## A screen of chlorine-doped crystals by change in volume per atom

Out of 12 chlorine-doped crystals, which one has a change in volume per atom of 1.87 % (within 0.20 %)? To find out, we calculated the change in volume per atom for the candidates one after the other, using HSE06 in the unnamed plane-wave code.

Here are the distances to the site's neighbours of all the candidates, as found in earlier calculations.

```
candidate    crystal structure                      defect  mean distance to neighbours (Å)
MgCu2SiSe4              Pmn2_1  Cl-doped, cell of 32 atoms                             2.60
Pd3Se4                I4_1/amd  Cl-doped, cell of 28 atoms                             2.60
Zr4O                       R-3  Cl-doped, cell of 30 atoms                             2.45
TiC                  rock salt  Cl-doped, cell of 54 atoms                             2.35
Zr5Te4                    I4/m  Cl-doped, cell of 27 atoms                             2.80
CaTiGeO5                  C2/c  Cl-doped, cell of 32 atoms                             2.18
Mg2GaCuSe4               I-42m  Cl-doped, cell of 40 atoms                             2.72
CuPN2                    I-42d  Cl-doped, cell of 32 atoms                             2.16
Sr2RuO4                 I4/mmm  Cl-doped, cell of 35 atoms                             2.43
HfN                  rock salt  Cl-doped, cell of 54 atoms                             2.51
PdTe                 NiAs type  Cl-doped, cell of 32 atoms                             2.88
Mg3Pb4Se4S3                R3m  Cl-doped, cell of 42 atoms                             3.01
```

Our choice was guided by earlier results for chlorine-doped crystals, where those with a larger distance to the site's neighbours mostly have a smaller change in volume per atom. For Cl-doped Pd3Se4, our first candidate, we get a change in volume per atom of 0.16 %. The result is too low. Cl-doped TiC, with a distance to the site's neighbours of 2.35 Å, is a candidate with a smaller distance to the site's neighbours, and it gives 1.79 %. That is close enough, so this is the one.